Which of the 12 crystals that contain zirconium reaches a minimum direct gap of 2.07 eV, within 0.10 eV, follows from calculations with HSE06@PBE in GPAW, run for one candidate at a time. The calculations use crystal structures relaxed beforehand with another method, PBE+D3(BJ). For every candidate, the mean atomic mass is already known and appears in the table.

```
candidate    structure  mean atomic mass (u)
ZrPtP2Cl2           Pm                 69.86
ZrSnSe3S          P3m1                 79.82
ZrSn3S8           P2/m                 58.65
Zr3HfSe8          Pmm2                 90.33
ZrHfSe3S3           Pm                 75.35
ZrNCl             Pmmn                 46.89
ZrHfBr4Cl4          P2                 73.11
ZrSn4Se2S8        P3m1                 65.37
Zr3HfSe7S         P3m1                 86.42
ZrPtP2Br2           Pm                 84.68
ZrCdBr2O2         P4mm                 65.91
Zr2Cd2P3Cl3       C2/m                 60.65
```

The search relies on a trend from earlier results for crystals that contain zirconium: where the mean atomic mass is higher, the minimum direct gap is mostly smaller. The search starts with ZrNCl, whose minimum direct gap comes out at 3.14 eV. The value is too high, so Zr2Cd2P3Cl3, with a higher mean atomic mass of 60.65 u, comes next and gives 1.63 eV. By a linear estimate, the target corresponds to a mean atomic mass of about 56.64 u. Of the candidates left, ZrSn3S8 with 58.65 u comes closest and returns 1.84 eV. After three runs, the search stops with no crystal found. The results and the guiding rule give the wanted crystal a mean atomic mass between 46.89 u and 58.65 u, yet none of the untried candidates lies there. ZrSn3S8 comes closest, with 1.84 eV.